Calculations with PET-OMAD-S in UPET are used to find the biaxial strain in the (010) plane at which Pd2SiGe (Pmn2_1) has a density of 8.793 g/cm³, within 0.010 g/cm³. The set of permitted settings is limited to -3, -2, -1 and 0 %.

The initial run is made at 0 % and gives 8.590 g/cm³.

The result is too low, and because stretching a crystal usually lowers its density, the search moves to -2 %. This run gives 8.728 g/cm³.

Drawing a straight line through the last two results puts the target near -2.9 %. The next run uses -3 % and gives 8.794 g/cm³.

The result matches the target 8.793 g/cm³ within the tolerance, so no further runs are needed.